Question: for which biaxial strain in the (100) plane is the volume per atom of Ca2GeO4 (I4/mmm) equal to 11.94 Å³, within 0.02 Å³? I settle it with calculations at the rigid-ion Morse level in LAMMPS. Runs are only possible at -0.75, 0, +0.75 and +1.5 %.

My first calculation is at -0.75 %, and the result is 11.63 Å³. So far the value is too low. From physics, stretching a crystal usually gives it more volume. I therefore continue with +0.75 %, and the result is 11.84 Å³. The straight line through the last two runs crosses the target at about +1.46 %. I therefore calculate at +1.5 %, the nearest setting, which yields 11.95 Å³. This is within the tolerance, so the search ends here after three runs.

All runs from the steps above are listed below in the order I made them.

| strain (%) | volume per atom (Å³) |
|---|---|
| -0.75 | 11.63 |
| 0.75 | 11.84 |
| 1.5 | 11.95 |